Search among crystals of space group P3m1 for a crystal with a given minimum direct gap

The aim is to find, among 10 crystals of space group P3m1, a crystal whose minimum direct gap is within 0.1 eV of 3.5 eV. Each candidate is calculated in turn with HSE06@PBE in GPAW 26.7.0. Structural relaxation was carried out beforehand with PBEsol.

Known values of mean atomic mass for the candidates are given below.

| candidate | mean atomic mass (u) |
|---|---|
| Ga6AsP5 | 54.0 |
| Si3SnO8 | 27.6 |
| Zn6TeS5 | 56.7 |
| ZnPbSe2 | 107.6 |
| YAl3Ga2N6 | 32.8 |
| Li3Ag3BrCl5 | 50.1 |
| Mg5HgS6 | 42.9 |
| MgBeO2 | 16.3 |
| Zn2CdSe3 | 80.0 |
| Y3Al2InN6 | 43.3 |

The choice uses the trend found earlier for crystals of space group P3m1: a higher mean atomic mass mostly comes with a smaller minimum direct gap. Ga6AsP5 comes first and gives 2.1 eV. The value falls short of the target, so YAl3Ga2N6, with a lower mean atomic mass of 32.8 u, comes next and gives 3.5 eV. This is the crystal sought, and the search ends.